The question addressed here is which strain along [001] under uniaxial stress gives GaIn3Se4 (I-42m) a transverse strain of 0.30 %, to within 0.04 %. Runs are carried out with r2SCAN in GPAW. The set of permitted settings is limited to -1.5, -0.75, +0.75 and +1.5 %, and any run must use one of these.

The search begins at -0.75 %, where the value is 0.21 %. It is known that a crystal that is stretched in one direction usually shrinks across it. With the present value too low, the search therefore moves to -1.5 %, which returns 0.43 %. Linear interpolation between the results for -1.5 % and -0.75 % reaches the target of 0.30 % at about -1.06 %, which is not an available setting. Neither neighbour lies within tolerance, and the nearer result is that of -0.75 %, at 0.21 %.